Among 11 crystals that contain lithium, we want one whose formation energy is −0.4590 eV/atom, within 0.0800 eV/atom. The formation energy is calculated for each candidate in turn, with MACE-MPA-0 in MACE.

Earlier calculations give the following volume per atom for each candidate.

| candidate | volume per atom (Å³) |
|---|---|
| Li9Sb2As (Immm) | 16.6 |
| LiLaZn4Ge4 (P4mm) | 19.7 |
| NaLi7B4O10 (P1) | 9.9 |
| SrLi2TaNbO7 (P4/mmm) | 12.4 |
| LiAgPtSn (F-43m) | 17.2 |
| Li2GaInO4 (P-6m2) | 12.6 |
| Li4Te6CO (P-62m) | 23.6 |
| Li3Si (Cu3Au type) | 15.1 |
| Li2S (antifluorite) | 15.7 |
| Li2CoSnS4 (I-42m) | 21.1 |
| Li3AlGa2O6 (P31m) | 10.9 |

Earlier work on crystals that contain lithium gives a useful rule of thumb: larger volume per atom, mostly higher formation energy. That is what steers the next pick.

For the first candidate, Li2S, the formation energy is −1.3428 eV/atom. That is too low, so we move to a crystal with a larger volume per atom: LiLaZn4Ge4, at 19.7 Å³. It gives −0.2584 eV/atom. Too high. Next is LiAgPtSn, whose volume per atom is smaller at 17.2 Å³, and it gives −0.4353 eV/atom. So this is the one, and the search ends here.